The aim is to find the biaxial strain in the (0001) plane that brings the density of WMo2Te2Se2S2 (P3m1) to 7.39 g/cm³, within 0.02 g/cm³. This is done by a sequence of calculations with r2SCAN+D3(BJ) in the unnamed code. The settings open to calculation are restricted to -3, -2, -1 and 0 %.

The starting point is 0 %, for which 7.26 g/cm³ is found.

The value obtained so far is too low. Since stretching a crystal usually lowers its density, the next run is made at -1 %, which gives 7.38 g/cm³. Since this falls within the tolerance, the search is complete, two runs having been made.